For ScInN2 (R-3m), we seek the biaxial strain in the (11-20) plane that brings the mean nearest-neighbour distance to 2.277 Å, allowing a deviation of 0.001 Å. The values come from unnamed-code calculations with PBEsol. Calculations are available at 0, +1, +2 and +3 % and at no other settings.

Starting at 0 % gives a value of 2.261 Å. The value so far is too low. Since stretching a crystal usually moves its atoms apart, the next setting is +2 %, which gives 2.271 Å.

Drawing a straight line through the two latest points, one expects the target at roughly +3.2 %. At +3 %, the nearest setting available, the calculation gives 2.277 Å. That is close enough to the target of 2.277 Å, so no further run is needed.